**Screening crystals that contain aluminium for a target band gap**

Here we search 11 crystals that contain aluminium for a band gap of 1.241 eV, allowing 0.060 eV either way. Every calculation is a PBE+D3 run in GPAW 26.7.0, made for one candidate before moving on.

We start from the following table, which gives the known mean atomic mass of each candidate.

```
candidate     structure  mean atomic mass (u)
AlInS3              R32                    48
Al2GaP3            Imm2                    36
AlIn3Sb4           P3m1                   107
AlGaTe2            P3m1                    88
GaAlAs2             R3m                    62
Al2InAs3           P3m1                    66
Al2GaAs3          I-4m2                    58
AlGa2InP4         P-4m2                    51
AlGaIn2As4         Pmm2                    78
AlP         zinc blende                    29
GaAlAs2           P-4m2                    62
```

Earlier results for crystals that contain aluminium show that those with a higher mean atomic mass mostly have a smaller band gap. We use this to guide the choice.

The search opens with AlGaTe2, which gives 0.614 eV.

Too low, so a lower mean atomic mass is wanted. We take GaAlAs2 (R3m) (62 u), which yields 0.797 eV.

The target has not been reached, and so the next choice is AlInS3, with a lower mean atomic mass (48 u). This gives 1.444 eV.

Drawing a straight line through the two most recent results, we expect the target near a mean atomic mass of 52 u. The closest remaining candidate is AlGa2InP4, at 51 u, which yields 1.366 eV.

Since the value is too high, we choose Al2GaAs3, with a higher mean atomic mass of 58 u, and obtain 1.212 eV.

This crystal is therefore the one we wanted, found after five runs.